# Screening of crystals of four elements for a specified density

This memo sets out a search among 16 crystals of four elements for a density of 6.002 g/cm³ within 0.300 g/cm³, calculating one candidate at a time with MACE-MPA-0 in MACE 0.3.16. Known values of mean atomic mass for the candidates are as follows.

<table>
<tr><th>candidate</th><th>structure</th><th>mean atomic mass (u)</th></tr>
<tr><td>Al3Ga2AsN4</td><td>Imm2</td><td>35</td></tr>
<tr><td>Y2ScInN4</td><td>Cm</td><td>49</td></tr>
<tr><td>Zr2HfSnO8</td><td>I-4</td><td>51</td></tr>
<tr><td>LaNbSi2O8</td><td>I-4m2</td><td>35</td></tr>
<tr><td>InCd2SbO2</td><td>I4/mmm</td><td>82</td></tr>
<tr><td>CaTi2PbO6</td><td>I-42m</td><td>44</td></tr>
<tr><td>NbCrW2C4</td><td>Pmm2</td><td>70</td></tr>
<tr><td>ZnAlGaO4</td><td>R3m</td><td>32</td></tr>
<tr><td>ZrMoCN</td><td>R3m</td><td>53</td></tr>
<tr><td>Al3GaIn3As7</td><td>R3m</td><td>73</td></tr>
<tr><td>Ca2TiRuO6</td><td>I4/m</td><td>33</td></tr>
<tr><td>NaAgGeS3</td><td>P2_1</td><td>50</td></tr>
<tr><td>Al4GeSb2Te</td><td>I-42m</td><td>69</td></tr>
<tr><td>LiAl4Ag3O8</td><td>C2</td><td>35</td></tr>
<tr><td>YPbPTe</td><td>P4/mmm</td><td>114</td></tr>
<tr><td>MnFe2CoPt8</td><td>Pmm2</td><td>149</td></tr>
</table>

In crystals of four elements, earlier calculations show the density tending to be higher when the mean atomic mass is higher. Candidates are chosen with this in mind. We began with LaNbSi2O8, which gives 4.698 g/cm³. Next comes Y2ScInN4, chosen for its higher mean atomic mass of 49 u because the last result was too low, and it yields 6.035 g/cm³. That identifies the crystal sought. The search is complete after two runs.